Maximum zone-centre phonon frequency without LO shift across crystals that contain palladium

We look for a crystal among 11 crystals that contain palladium with a maximum zone-centre phonon frequency without LO shift of 148.15 cm⁻¹. A deviation of up to 2.00 cm⁻¹ is accepted. Each candidate is calculated separately with the unnamed code at the r2SCAN level. The table below shows the bulk modulus for each candidate. These values come from earlier calculations.

```json
[
  {"candidate": "FeNiPd2", "structure": "P4/mmm", "bulk modulus (GPa)": 191.98},
  {"candidate": "Cu3Pd3Sn2", "structure": "P-6m2", "bulk modulus (GPa)": 142.49},
  {"candidate": "PdTe", "structure": "NiAs type", "bulk modulus (GPa)": 104.39},
  {"candidate": "AuPdSnSb", "structure": "P3m1", "bulk modulus (GPa)": 99.61},
  {"candidate": "AuPd3", "structure": "Cu3Au type", "bulk modulus (GPa)": 176.86},
  {"candidate": "PdTe2", "structure": "Pa-3", "bulk modulus (GPa)": 75.65},
  {"candidate": "PdPtSn2", "structure": "P-3m1", "bulk modulus (GPa)": 128.54},
  {"candidate": "AgPdSn2", "structure": "P-3m1", "bulk modulus (GPa)": 84.68},
  {"candidate": "AgPdSnSb", "structure": "P3m1", "bulk modulus (GPa)": 78.32},
  {"candidate": "PdPtGe", "structure": "I-4m2", "bulk modulus (GPa)": 175.46},
  {"candidate": "CuPdSn2", "structure": "P-3m1", "bulk modulus (GPa)": 102.46}
]
```

The choice is guided by earlier results for crystals that contain palladium. They show that a higher bulk modulus mostly comes with a higher maximum zone-centre phonon frequency without LO shift. The search begins with Cu3Pd3Sn2, which gives 215.50 cm⁻¹. Too high. We move to a lower bulk modulus and try PdTe2 (75.65 GPa). The result is 147.46 cm⁻¹. This is the crystal the search was after. It took two runs to find it.